Searching crystals that contain hydrogen for a target longitudinal speed of sound

Goal: a longitudinal speed of sound of 7.034 km/s ± 0.100 km/s among 8 crystals that contain hydrogen. Candidates are calculated one by one (PBE+D3(BJ), VASP 6.6.1).

Each candidate's mean atomic mass is known beforehand and given below.

| candidate | structure | mean atomic mass (u) |
|---|---|---|
| CsH | CsCl type | 66.96 |
| SrCaH4 | P4/mmm | 21.96 |
| LuH2 | fluorite | 59.00 |
| SrCaH4 | P4/nmm | 21.96 |
| LaH2 | fluorite | 46.98 |
| CaH2 | fluorite | 14.03 |
| SrH2 | fluorite | 29.88 |
| CaMgHN | I4_1md | 19.85 |

The choice is guided by earlier results for crystals that contain hydrogen: a higher mean atomic mass mostly means a lower longitudinal speed of sound. The first run, for SrCaH4 (P4/mmm), gives 5.645 km/s. Too low, hence CaH2, with mean atomic mass 14.03 u, which is lower. It gives 7.103 km/s. This matches 7.034 km/s within the tolerance, so this crystal is the one looked for.